The goal here is to find the share of Sb replaced by As at which Al3GaSb4 (P-43m) has a bulk modulus of 59.6 GPa, within 1.0 GPa. We answer this with r2SCAN, using VASP. You may choose only among 0, 25, 50, 75 and 100 %, since no other settings can be run.

At 75 %, the first run gives a value of 69.2 GPa. That is too high. To find out which way to move, a second run at 25 % is needed. It gives 59.4 GPa. This is within the tolerance, so the search ends after two runs.